For PbTe (rock salt), I need the biaxial strain in the (001) plane that brings the volume per atom to 36.1 Å³, within 0.2 Å³. The runs use r2SCAN in VASP. My choice is limited to -1.5, 0, +1.5 and +3 %.

Starting point +1.5 %. Result: 35.7 Å³. I need to correct a value that is too low. Given that stretching a crystal usually gives it more volume, the setting to try is +3 %. It yields 36.7 Å³. The search ends without a match. +1.5 % and +3 % are neighbouring settings whose results bracket 36.1 Å³, yet both miss the tolerance. I keep +1.5 % as the closest, at 35.7 Å³. Interpolating linearly, 36.1 Å³ would be reached at about +2.1 %.